ZrTe (NiAs type): share of Te replaced by Se required for a target shear modulus

The task is to find the share of Te replaced by Se that brings the shear modulus of ZrTe (NiAs type) to 79 GPa, within 1 GPa, with PBEsol calculations in the unnamed code. No settings other than 0, 33.3, 50, 83.3 and 100 % were accessible to the calculations.

A first calculation at 50 % gives 70 GPa. This is too low, and a single run does not show which way to go, so a second run is made at 83.3 %. It gives 76 GPa. A straight line through the last two runs reaches the target at about 100 %. The nearest available setting, 100 %, gives 80 GPa. The search thus ends after three runs, the target of 79 GPa being met within the tolerance.